### Finding the crystal among crystals that contain cobalt with the wanted mean nearest-neighbour distance

Which of these 12 crystals that contain cobalt has a mean nearest-neighbour distance of 2.6133 Å, within 0.0200 Å? We calculate the mean nearest-neighbour distance one candidate at a time with AM05 in VASP 6.6.1. Here is the mean atomic mass of each candidate, which we already know:

| candidate | mean atomic mass (u) |
|---|---|
| Mn2CoRhGe2 (P-6m2) | 69 |
| In2Co6CN (Fm-3m) | 61 |
| Co3Pt (Cu3Au type) | 93 |
| LaCo5 (P6/mmm) | 72 |
| La2MnCoO6 (R-3) | 49 |
| CoPt (P4/mmm) | 127 |
| InCo3C (Pm-3m) | 61 |
| Zr3Co3Si2Ge (P-6) | 64 |
| TiCo6Si2Ge4 (P-6m2) | 58 |
| MnCo2Ge (Heusler) | 61 |
| Al6CoNi3 (P3m1) | 40 |
| TiCo3 (Cu3Au type) | 56 |

In earlier results for crystals that contain cobalt, those with a higher mean atomic mass have tended to show a larger mean nearest-neighbour distance, and we use that to choose the next candidate.

1. The first candidate is In2Co6CN, and it gives 2.0442 Å.
2. To bring the value up to the target, we chose a crystal with a higher mean atomic mass, namely CoPt at 127 u. The result is 2.6174 Å.

So this is the crystal we were looking for, and the search ends after two runs.